# Finding the biaxial strain in its plane that gives GeBi2Te4 (single layer) a chosen mean nearest-neighbour distance

Sought: the biaxial strain in its plane at which GeBi2Te4 (single layer) has a mean nearest-neighbour distance of 3.0346 Å, within 0.0030 Å. Calculations with PET-MAD-S 1.6 in UPET. The available settings are limited to 0, +1.5, +3 and +6 %.

At 0 % the value is 3.0208 Å. As stretching a crystal usually moves its atoms apart, a value that is too low points to +3 %. That run gives 3.0463 Å. By a straight line through the last two runs, the target lies at about +1.6 %. Run at +1.5 %, the nearest available: 3.0333 Å. The search is complete after three runs, as this result lies within tolerance.